## A target density among crystals that contain titanium

We screen 11 crystals that contain titanium for a density of 6.747 g/cm³, with a tolerance of 0.100 g/cm³. Each calculation uses optB86b-vdW in VASP 6.6.1 and treats a single candidate. The table below lists the known mean atomic mass of each candidate.

```json
[
  {"candidate": "ZrTi2N3 (I4/mmm)", "mean atomic mass (u)": 38},
  {"candidate": "Ti4AlMo2Sn (R-3m)", "mean atomic mass (u)": 66},
  {"candidate": "ZrTi2TaSi4 (Pmmm)", "mean atomic mass (u)": 60},
  {"candidate": "Hf2Ti3C2N3 (I4/mmm)", "mean atomic mass (u)": 57},
  {"candidate": "Ti5C2N3 (P-6m2)", "mean atomic mass (u)": 31},
  {"candidate": "HfTiTa2Si8 (P2)", "mean atomic mass (u)": 68},
  {"candidate": "TiGe2 (Fddd)", "mean atomic mass (u)": 64},
  {"candidate": "BaTiO3 (R3m)", "mean atomic mass (u)": 47},
  {"candidate": "TiSiN2O (Cc)", "mean atomic mass (u)": 24},
  {"candidate": "TiCdSO2 (P4/mmm)", "mean atomic mass (u)": 45},
  {"candidate": "TiWPC (P-6m2)", "mean atomic mass (u)": 69}
]
```

In earlier results for crystals that contain titanium, a higher mean atomic mass usually accompanies a higher density. Candidates are chosen with this in mind. We start with HfTiTa2Si8, which gives 7.581 g/cm³. The value lies above the target, so we move to a lower mean atomic mass. ZrTi2TaSi4 has 60 u and gives 6.350 g/cm³. A linear estimate from the last two results suggests a mean atomic mass near 63 u. The closest remaining candidate is TiGe2, with 64 u. Its result is 6.750 g/cm³. With this result inside the tolerance, the search identifies this crystal and stops.